Adjusting the biaxial strain in the (001) plane to set the phonon-limited hole mobility at 300 K in the strained plane of AlSb (zinc blende)

The aim was to find the biaxial strain in the (001) plane that brings the phonon-limited hole mobility at 300 K in the strained plane of AlSb (zinc blende) to 1094 cm²/(V s), within a tolerance of 20 cm²/(V s), on the basis of PBEsol calculations carried out in Quantum ESPRESSO. The mobility also draws on other calculations: HSE06 bands from VASP, and GGA electron–phonon couplings from Quantum ESPRESSO. Runs can be carried out only at 0, +1.5, +3 and +4.5 %, with no intermediate settings.

The search starts at 0 % with a result of 464 cm²/(V s).

With the first run placed at one end of the range of settings and its result too low, all remaining candidates lie on a single side. Among them, +3 % comes next, and it gives 1051 cm²/(V s).

This moves toward the target without reaching it, and the next run, further on at +4.5 %, yields 1169 cm²/(V s).

Although the target of 1094 cm²/(V s) falls between the results for +3 % and +4.5 %, which are neighbours among the available settings, neither lies within the tolerance. We therefore report +3 % as the closest setting, with 1051 cm²/(V s). A straight line through the two results crosses the target at about +3.5 %.